## Searching crystals that contain rubidium for a target formation energy

Which of 10 crystals that contain rubidium has a formation energy of -1.980 eV/atom, within 0.040 eV/atom? The formation energy is calculated for one candidate at a time with PBE in GPAW 26.7.0. For every candidate, the mean atomic mass is known in advance:

```json
[
  {"candidate": "Rb2TiCl6", "structure": "Fm-3m", "mean atomic mass (u)": 47.94},
  {"candidate": "RbF", "structure": "rock salt", "mean atomic mass (u)": 52.23},
  {"candidate": "Rb2SnPbBr6", "structure": "P4/mmm", "mean atomic mass (u)": 97.63},
  {"candidate": "Rb2Al2Sb2O7", "structure": "P-3m1", "mean atomic mass (u)": 44.65},
  {"candidate": "CsRbCdSnI6", "structure": "P2/m", "mean atomic mass (u)": 121.09},
  {"candidate": "Rb2Al2Bi2O7", "structure": "P-3m1", "mean atomic mass (u)": 58.07},
  {"candidate": "Rb3PBr6", "structure": "Fm-3m", "mean atomic mass (u)": 76.68},
  {"candidate": "CsRbMg2Br6", "structure": "P-6m2", "mean atomic mass (u)": 74.64},
  {"candidate": "RbAgCl2", "structure": "P-3m1", "mean atomic mass (u)": 66.06},
  {"candidate": "RbKSn2I6", "structure": "P4/mmm", "mean atomic mass (u)": 112.34}
]
```

Earlier results for crystals that contain rubidium show that those with a higher mean atomic mass mostly have a higher formation energy. This guides the choice among the candidates. First comes RbF, whose formation energy is -2.647 eV/atom. Since the value falls short of the target, Rb3PBr6 follows, with a higher mean atomic mass of 76.68 u. It yields -1.217 eV/atom. The last two results, joined by a straight line, reach the target at a mean atomic mass of about 63.63 u. Next comes RbAgCl2, the closest left at 66.06 u, which gives -1.157 eV/atom. The calculation for RbAgCl2 moved away from the target. The mean atomic mass is therefore not the only guide, but the search goes on. Since the value exceeds the target, Rb2Al2Bi2O7 follows, with a lower mean atomic mass of 58.07 u. It yields -2.005 eV/atom. The search stops here, since this crystal meets the requirement. It took four runs.